This section looks for a crystal among 10 crystals that contain zinc whose band gap is 1.07 eV, give or take 0.09 eV. Candidates are calculated one by one with AM05 in SIESTA 5.4.2.

From earlier calculations, we have the following values of mean nearest-neighbour distance for the candidates.

| candidate | structure | mean nearest-neighbour distance (Å) |
|---|---|---|
| ZnCu2Ge | Heusler | 2.58 |
| LiZnAg2 | P4/mmm | 2.68 |
| V2ZnCdO7 | C2 | 1.79 |
| Zn3In | I4/mmm | 2.85 |
| MgZnPI | P3m1 | 2.45 |
| Zn3Cd2S5 | R3m | 2.38 |
| ZnCd3S4 | Pm | 2.44 |
| ZnO2 | Pa-3 | 1.69 |
| MgZn3Te2SeS | Pm | 2.49 |
| Zn2SeS | Ima2 | 2.35 |

Looking at earlier results for crystals that contain zinc, a larger mean nearest-neighbour distance usually comes with a smaller band gap. The search makes use of this.

1. We begin with ZnO2, whose band gap comes out as 2.29 eV.
2. Since the result is above the target, the next candidate should have a larger mean nearest-neighbour distance. We pick Zn2SeS (2.35 Å), which gives 1.74 eV.
3. Too high, so a larger mean nearest-neighbour distance is called for. The next choice is ZnCu2Ge, at 2.58 Å, and it yields 0.00 eV.
4. From a linear estimate based on the last two results, the target lies at a mean nearest-neighbour distance of about 2.44 Å. Among those left, ZnCd3S4 is nearest (2.44 Å) and gives 1.45 eV.
5. A straight line through the last two results puts the target at a mean nearest-neighbour distance of about 2.48 Å. Of the remaining candidates, MgZn3Te2SeS (2.49 Å) comes closest, and it gives 1.13 eV.

This is the crystal we were looking for, so the search stops here.